Target band gap of Bi4BrNO4 (C2/m): determination of the strain along [010] under uniaxial stress

Target: a band gap of 0.55 eV for Bi4BrNO4 (C2/m), within 0.01 eV, set by strain along [010] under uniaxial stress. Runs use PBEsol in Quantum ESPRESSO. The choice of setting is restricted to -4.5, -3, -1.5 and 0 %.

First run: 0 %, with 0.48 eV. With the first run at an extreme setting giving too low a value, the search can continue on one side only. It continues with -1.5 %, which gives 0.55 eV. This meets the target within the tolerance, and no further runs are needed.